## Finding the pressure at which Al2SbP (P3m1) reaches a target density

The question is at which pressure the density of Al2SbP (P3m1) reaches 3.52 g/cm³, within 0.01 g/cm³. We answer it with PBEsol calculations in GPAW. The settings we can actually compute are 0, 0.5, 1 and 2 GPa, and no others.

At 0 GPa the result is 3.50 g/cm³. The value so far is too low. Since pressure raises the density, the next setting to try is 0.5 GPa, and it gives 3.53 g/cm³. The result matches 3.52 g/cm³ within the tolerance, which ends the search after two runs. For exactly 3.52 g/cm³, interpolation gives a setting of about 0.333 GPa.